Search over biaxial strain in the (001) plane for Ga3AlAs4 (Pm). Target volume per atom: 23.16 Å³ ± 0.06 Å³. Method PET-OMAD-S, program UPET. We can compute at -1, 0, +1 and +2 %, and at no setting in between.

Run 1: 0 %, result 22.77 Å³. As stretching a crystal usually gives it more volume, a value that is too low calls for a step toward +2 %. That run gives 23.51 Å³.

A straight line through the last two runs reaches the target near +1.1 %. Nearest available setting +1 % gives 23.13 Å³. Close enough to the target of 23.16 Å³. Search finished.